Among 9 films with (001) faces that contain oxygen, we look for one with an ionisation energy of 7.07 eV, within 0.10 eV. The ionisation energy is calculated with r2SCAN in GPAW for one candidate after another. The crystal structures used here had been relaxed beforehand with PBEsol.

Below is the band gap of each candidate, taken from earlier calculations.

```
candidate,crystal structure,film,band gap (eV)
HfO2(001),–,"8 Å, O at the surface",4.667
Sr2Cd3O5(001),–,"12 Å, Sr at the surface",1.037
Mg3Ge2O5(001),–,"10 Å, Ge at the surface",2.198
TiSiO4(001),P2/c,8.9 Å,2.064
Zn2Cd3O5(001),–,"12 Å, Zn at the surface",0.338
Hf3Se2O4(001),–,"8 Å, Se at the surface",1.270
NiO(001),rock salt,4.1 Å,0.194
BiVO4(001),I4_1/a,11.6 Å,2.344
SiO2(001),rutile,8.1 Å,3.408
```

Among films with (001) faces that contain oxygen, a larger band gap has mostly gone together with a higher ionisation energy in earlier results, and this guides our choice.

Starting with Hf3Se2O4(001), we obtain 6.10 eV. Since we are below the target, we choose a crystal with a larger band gap. Mg3Ge2O5(001), at 2.198 eV, gives 5.33 eV. For Mg3Ge2O5(001), the result went the wrong way despite the rule of thumb. Clearly the band gap does not decide everything, and the search goes on. Since we are below the target, we choose a crystal with a larger band gap. HfO2(001), at 4.667 eV, gives 7.56 eV. Too high, then, and so the next candidate should have a smaller band gap. We take SiO2(001) (3.408 eV) and find 7.13 eV. That is close enough to the target of 7.07 eV, so this crystal is our answer.